The question was which of 12 crystals that contain sodium would reach a band gap of 2.69 eV, to within 0.10 eV. To answer it, the band gap was calculated for one candidate after another with r2SCAN+rVV10, using VASP. The table below lists the mean nearest-neighbour distance of each candidate, taken from earlier calculations.

```
candidate             mean nearest-neighbour distance (Å)
NaLaSn2O6 (P4/mmm)                                 2.1679
NaMgAs (P4/nmm)                                    2.7578
NaTlSe2 (R-3m)                                     2.8871
NaZnN (half-Heusler)                               2.2751
Na2TaNbO6 (R3)                                     2.0087
KNaTa2O6 (Amm2)                                    2.1363
NaCNO (Cm)                                         1.4931
Na4PtRuSb4 (C2/m)                                  2.8287
NaInO (P4/mmm)                                     2.2595
NaScSn2O6 (P4/mmm)                                 2.1388
Na2O (antifluorite)                                2.3686
NaVO2 (C2/m)                                       2.0909
```

Earlier results showed a trend for crystals that contain sodium: those with a larger mean nearest-neighbour distance mostly had a smaller band gap. This guided which candidate was tried.

1. For the first candidate, NaTlSe2, the band gap was 0.37 eV.
2. To bring the value up, a candidate with a smaller mean nearest-neighbour distance was needed. The choice was NaZnN, at 2.2751 Å, and its result was 0.00 eV.
3. The result for NaZnN did not follow the rule of thumb and moved away from the target. Other factors besides the mean nearest-neighbour distance must have played a part, and the search went on. Since the result was below the target, I moved to a smaller mean nearest-neighbour distance and took NaCNO (1.4931 Å). This gave 5.09 eV.
4. From a straight line through the last two results, the target corresponded to a mean nearest-neighbour distance of about 1.8618 Å. Among the candidates left, Na2TaNbO6 was nearest at 2.0087 Å. Its result was 3.25 eV.
5. A linear estimate from the last two results placed the target at a mean nearest-neighbour distance of about 2.1656 Å. The nearest candidate left was NaLaSn2O6 (2.1679 Å), which gave 2.51 eV.
6. A straight line through the last two results put the target at a mean nearest-neighbour distance of about 2.1292 Å. Of the remaining candidates, KNaTa2O6 came closest, with 2.1363 Å, and it gave 2.68 eV.

This crystal was therefore the one sought, found after six runs.